Which of these 8 crystals of space group C2 comes to a band gap of 2.48 eV within 0.09 eV? Candidates are taken one at a time, with PBEsol calculations in GPAW.

Known values of mean atomic mass for all candidates:

| candidate | mean atomic mass (u) |
|---|---|
| K2Hg3Sn2S8 | 78 |
| Ta3Si2Ge4 | 99 |
| SiGeSn2Se4S4 | 65 |
| Te8O | 115 |
| MgZnAs2O7 | 32 |
| Rb2NaTi2AgO6 | 41 |
| ZrCoSi2Ge2 | 59 |
| CuAgHgSnTe4 | 125 |

The choice is steered by earlier results for crystals of space group C2, in which mean atomic mass and band gap mostly move in opposite directions, a higher mean atomic mass going with a smaller band gap. First up is Rb2NaTi2AgO6, which gives 2.35 eV. Too low. Moving to a lower mean atomic mass, we try MgZnAs2O7 (32 u), which gives 2.46 eV. This crystal is the one sought, and the search ends.